The minimum direct gap of Li2CN2 (I4/mmm) is to be brought to 3.58 eV, within 0.01 eV, by a suitable choice of biaxial strain in the (001) plane. The calculations use PBEsol in ABINIT. The choice is limited to -3, -1.5, 0, +1.5 and +3 %, since these are the only settings at which runs can be made.

The result of the first run, at -3 %, is 3.74 eV.
The first run used a setting at one end of the available range, and its result was too high. Only settings on one side of it remain, so the next run uses 0 %, which gives 3.66 eV.
Following a straight line through the last two runs, the target lies near +3.0 %. The next run uses +3 %, the nearest setting, and gives 3.59 eV.
The target, 3.58 eV, is reached within the tolerance, so the search ends.